For Si2Ge (C2/m), the share of Ge replaced by Sn is sought at which the mean nearest-neighbour distance equals 2.393 Å to within 0.003 Å. The mean nearest-neighbour distance is calculated with PBEsol using the unnamed plane-wave code. No settings other than 0, 25, 50, 75 and 100 % could be computed in this series.

The initial run at 0 % returned 2.364 Å.

Since the first run already sat at the end of the range and fell short of the target, the only settings left to test are on the opposite side. Setting 25 % was taken next and gave 2.377 Å.

A straight line through the last two runs reaches the target at about 56 %. The nearest available setting, 50 %, gave 2.392 Å.

The target is thus met within the tolerance, and the search concludes.